I looked for the strain along [0001] under uniaxial stress at which the minimum direct gap of Sc4AlIn2N7 (R3m) reaches 1.635 eV, within 0.009 eV, by calculating it with PBE in VASP 6.6.1. Only -1.5, -0.75, 0, +0.75 and +1.5 % can be used as settings.

At 0 %, the first calculation yields 1.730 eV.

Because the result is too high and a single point gives no direction, the next run was at −1.5 %. It yields 1.818 eV.

A linear estimate from the last two points gives about +1.62 %, so I chose the nearest available setting, +1.5 %. This yields 1.641 eV.

This falls within the tolerance, which ends the search after three runs.